Question: which of 10 crystals of space group Cm that contain phosphorus has a minimum optical phonon frequency of 47.2 cm⁻¹, within 3.0 cm⁻¹? The minimum optical phonon frequency is calculated with PET-OMAD-S in UPET, one candidate at a time.

Mean nearest-neighbour distance for each candidate, from earlier calculations:

```
candidate  mean nearest-neighbour distance (Å)
AlGa2As2P                                 2.39
In5As2P3                                  2.56
Al4SbAs2P                                 2.44
TaW2MoP4                                  2.45
Ga6AsP5                                   2.36
B6AsP5                                    1.96
Al6AsP5                                   2.37
AlGa3Bi3P                                 2.55
In6AsP5                                   2.55
TaNbP2                                    2.51
```

For crystals of space group Cm that contain phosphorus, earlier results indicate that the minimum optical phonon frequency is mostly lower where the mean nearest-neighbour distance is larger. The search uses this to decide which candidate to try.

The first candidate is Ga6AsP5. Its minimum optical phonon frequency is 66.1 cm⁻¹.

Above the target. A larger mean nearest-neighbour distance is needed, so Al4SbAs2P comes next, with 2.44 Å. Its result is 60.0 cm⁻¹.

That is too high. So the next candidate has a larger mean nearest-neighbour distance: TaNbP2, with 2.51 Å. It gives 124.8 cm⁻¹.

The rule of thumb fails for TaNbP2. Its result lies further from the target. Other things than the mean nearest-neighbour distance matter too. Search continues. We need to come down, so we try In5As2P3, whose mean nearest-neighbour distance of 2.56 Å is larger. The calculation gives 48.4 cm⁻¹.

This is the one that was looked for, with the target of 47.2 cm⁻¹ met.